Using r2SCAN+D3(BJ) in GPAW, the pressure was adjusted from run to run to bring the lattice parameter c of PI3 (R-3) to 19.01 Å, within 0.20 Å. The available settings are limited to 0, 2, 4 and 8 GPa.

At 2 GPa, the starting point, the result is 19.87 Å. The value so far is too high. Since pressure usually shortens the lattice parameters, the next run used 4 GPa, which gave 18.88 Å. This is within the tolerance of the target, so the search ends here.